## Crystals that contain silver: a search by density

Which of these 11 crystals that contain silver has a density of 9.886 g/cm³, within 0.200 g/cm³? We calculate the density for one candidate at a time, using SevenNet-0 in SevenNet. For every candidate, the mean atomic mass is known in advance:

| candidate | structure | mean atomic mass (u) |
|---|---|---|
| Al2NiAg | P2/m | 55.1 |
| KAgF3 | I4/mcm | 40.8 |
| In2Cd3Ag3 | Fmmm | 111.3 |
| GaAg2BC2 | P-6m2 | 53.4 |
| AgBr | zinc blende | 93.9 |
| Ag3SbO4 | P-43n | 63.7 |
| InAgSn2O6 | I-42m | 55.6 |
| BaAg2SnS4 | I222 | 75.0 |
| InAgAuPd | P3m1 | 131.5 |
| LuGaAg2O4 | C2/m | 65.6 |
| Tl2Ag2AsCl | Pmn2_1 | 122.5 |

We can use a trend seen in earlier results for crystals that contain silver. Those with a higher mean atomic mass mostly have a higher density, which tells us where to look.

For AgBr, the first one we try, the density is 4.951 g/cm³.

Since the result is too low, the next candidate should have a higher mean atomic mass. We take InAgAuPd (131.5 u) and get 10.268 g/cm³.

With a straight line through the last two results, the target should be at a mean atomic mass of about 128.8 u. Nearest to that among the rest is Tl2Ag2AsCl, at 122.5 u, which gives 7.113 g/cm³.

Here the search comes to an end without a hit. To see why, look at the range: based on what we have computed and the rule behind the search, the mean atomic mass should sit between 122.5 u and 131.5 u. Every candidate still left lies outside it. Of the crystals we did compute, InAgAuPd came closest, with 10.268 g/cm³.